Worked example: which of the crystals that contain gallium has the wanted shear modulus

There are 10 candidates, all of them crystals that contain gallium. We want one with a shear modulus of 34 GPa, accurate to 2 GPa. The calculations use PET-OMat-S, run in UPET.

Earlier calculations provide one number per candidate, the volume per atom. The table shows them.

| candidate | structure | volume per atom (Å³) |
|---|---|---|
| AlGa2B3N6 | Cm | 8.64 |
| YGa2Pt2 | I4/mmm | 18.42 |
| Ga3In2As4P | R3m | 25.55 |
| GaInAsP | Pmn2_1 | 25.06 |
| AlGa2Fe9 | I4/mmm | 11.83 |
| LaScCrGa6 | F-43m | 19.01 |
| Al2GaIn2Sb5 | C2 | 32.52 |
| AlGaIn2O6 | P-6m2 | 11.63 |
| Sr4Al3GaSi4H4 | P3m1 | 19.06 |
| Ga6Sb3As2P | Pm | 26.34 |

Earlier results give us a guide for crystals that contain gallium. In them, the volume per atom and the shear modulus mostly move in opposite directions. So a larger volume per atom points to a lower shear modulus. We start with Sr4Al3GaSi4H4. The calculation gives 42 GPa. The last result lies above the target. We pick GaInAsP, since its volume per atom of 25.06 Å³ is larger. Its result is 33 GPa. This is within the tolerance. So this crystal is the one we were looking for.